Screening crystals that contain hafnium for a target formation energy

The candidates are 11 crystals that contain hafnium. The goal is a formation energy of −0.671 eV/atom, within 0.050 eV/atom. Each candidate is calculated separately with PBE in GPAW.

The following table lists the mean nearest-neighbour distance of each candidate. These values come from earlier calculations.

| candidate | mean nearest-neighbour distance (Å) |
|---|---|
| Hf3NbSi8 (C222) | 2.61 |
| ZrHfSi2 (P4/mmm) | 2.69 |
| HfVB4 (Immm) | 1.98 |
| ZrHfTa2Si4 (Pmm2) | 2.73 |
| HfVSe4 (P4/mmm) | 2.76 |
| HfSnS4 (P-4m2) | 2.52 |
| HfTaCN (P4/mmm) | 2.25 |
| HfS (WC type) | 2.61 |
| HfTiNb2Ge8 (C222) | 2.66 |
| Zr5HfN6 (P-6m2) | 2.29 |
| HfSnO4 (P-42_1m) | 2.09 |

Earlier results cover crystals that contain hafnium. They show that a larger mean nearest-neighbour distance mostly comes with a higher formation energy. The workflow uses this to pick candidates.

Candidate one is HfSnO4. It yields −2.513 eV/atom.

The value is too low. HfVSe4 is calculated next, because its mean nearest-neighbour distance of 2.76 Å is larger. The result is −0.656 eV/atom.

The sought crystal has been found. No further candidates are checked.